# Finding the strain along [010] under uniaxial stress that gives Cd2Au3 (C2/m) the wanted mean nearest-neighbour distance

I looked for the strain along [010] under uniaxial stress that brings the mean nearest-neighbour distance of Cd2Au3 (C2/m) to 2.8764 Å, within 0.0005 Å, using PBEsol in VASP 6.6.1. Keep in mind that runs are only possible at -1, -0.5, 0, +0.5 and +1 %, so the answer has to be one of those settings.

Starting at -0.5 %, the result is 2.8813 Å. The value is above the target, but a single run doesn't show the direction. A second run at +0.5 % gives 2.8762 Å.

That sits within the tolerance of the target, so no further runs are needed. Total: two runs. Interpolated between the runs, the setting for exactly 2.8764 Å is about +0.461 %.